At which share of Sn replaced by Pb does the lattice parameter a of Ge2Sn3C (I-4m2) come to 5.69 Å, within 0.01 Å? Runs with PET-OMAD-S in UPET were made to find out. The set of settings was fixed in advance at 0, 16.7, 66.7, 83.3 and 100 %, so runs could be made at these values only.

The search began at 66.7 %, which gave 5.81 Å. The value was too high. With only one run, the direction was unknown, so a second run followed at 100 %, giving 5.91 Å. A straight line through the last two runs reached the target at about 27 %. The nearest setting available, 16.7 %, gave 5.73 Å. Still short of the target after a step in the right direction, the search continued to 0 %. It gave 5.69 Å. That met the target of 5.69 Å within the tolerance, so the search stopped.